### Screening crystals that contain germanium by minimum direct gap

Among 8 crystals that contain germanium, one with a minimum direct gap of 4.262 eV to within 0.100 eV is sought. Each candidate in turn is calculated with revPBE in VASP. The crystal structures had been relaxed beforehand with PBEsol.

The search can draw on the mean atomic mass of each candidate, already known and given in the table below.

```
candidate  structure  mean atomic mass (u)
Zr3GeO8        P-43m                 39.52
GeSn3O8           P2                 46.40
Si3Ge3N8          Pm                 29.59
In2SiGeO7         Cm                 40.21
SiGe3            R3m                 61.49
HfSiGe2O8       Cmm2                 39.99
Ge3N4           P31c                 39.13
Si3GeO8           P2                 23.74
```

Earlier results for crystals that contain germanium show that those with a higher mean atomic mass mostly have a smaller minimum direct gap. This relation guides the choice among the candidates.

1. HfSiGe2O8 is taken first, with a result of 2.364 eV.
2. Since the value is too low, Si3Ge3N8 is chosen next for its lower mean atomic mass of 29.59 u. It yields 3.433 eV.
3. Too low a result calls for a lower mean atomic mass. The choice falls on Si3GeO8, whose mean atomic mass is 23.74 u, and it gives 4.361 eV.

This crystal is therefore the one sought, and the search ends.